Our aim is to find the biaxial strain in the (0001) plane at which K3Nb3B2O12 (P31m) has a minimum direct gap of 2.44 eV, within 0.02 eV. To this end we carry out a series of r2SCAN calculations in VASP. The crystal structures used here had been relaxed beforehand with PBEsol. In answering this, we are restricted to the settings at which a run can be made, namely 0, +0.8, +1.6 and +2.4 %.

We begin at +2.4 %, where the calculation yields 2.34 eV.
A value that is too low at an end of the range tells us which way to go, since settings exist on one side only. The next step is +1.6 %, and this run gives 2.44 eV.
This meets the target of 2.44 eV within the tolerance, which brings the search to an end.